At which biaxial strain in the (001) plane does CsRbICl (P4mm) have a volume per atom of 45.587 Å³, to within 0.030 Å³? We address this with PBEsol calculations in VASP 6.6.1. The set of possible settings was limited to -3.6, -2.4, -1.2 and 0 %.

We begin at 0 %. The result is 46.811 Å³. The result so far is too high. It is known that stretching a crystal usually gives it more volume. The next run therefore uses -1.2 %. It gives 46.118 Å³. The last two runs suggest, on a straight line, a setting of about -2.1 %. The closest available choice is -2.4 %, which gives 45.595 Å³. The run at -2.4 % gives 45.595 Å³, which is close enough to 45.587 Å³. This concludes the search.

The runs described above are summarised here in the order in which they were performed.

| strain (%) | volume per atom (Å³) |
|---|---|
| 0 | 46.811 |
| -1.2 | 46.118 |
| -2.4 | 45.595 |